Goal: find the share of S replaced by Se at which the mean nearest-neighbour distance of ZrHfS4 (single layer) is 2.5699 Å, give or take 0.0050 Å. The calculations are done with PBEsol in GPAW. Only a fixed set of settings is available for runs, namely 0, 25, 50, 75 and 100 %.

We start at 25 % and get 2.5529 Å. The value is too low, but one run does not show the direction. We try 0 % next and get 2.5345 Å. A linear estimate based on the last two runs lands at about 48 %. The run at the nearest setting, 50 %, gives 2.5803 Å. This search finishes without a setting inside the tolerance. The closest result is 2.5803 Å, from 50 %. The target of 2.5699 Å falls between the results of the neighbouring settings 25 % and 50 %, and a straight-line estimate places it near 41 %.